Target: a volume per atom of 16.12 Å³ for CaZrPd4P4 (C2/m), within 0.01 Å³. Variable: biaxial strain in the (100) plane. Method: r2SCAN in VASP. Runs are possible only at the following settings: -1, -0.5, 0, +0.5 and +1 %.

Run 1 is made at 0 %. Result: 16.06 Å³. +1 % is chosen next because the value so far is too low and stretching a crystal usually gives it more volume. It gives 16.20 Å³. Fitting a straight line to the last two results puts the target near +0.43 %. The run is made at +0.5 %, the nearest available setting, and gives 16.12 Å³. This meets the target of 16.12 Å³ within the tolerance, and the search is complete after three runs.

The table below lists all runs described above in the order in which they were carried out.

| strain (%) | volume per atom (Å³) |
|---|---|
| 0 | 16.06 |
| 1 | 16.20 |
| 0.5 | 16.12 |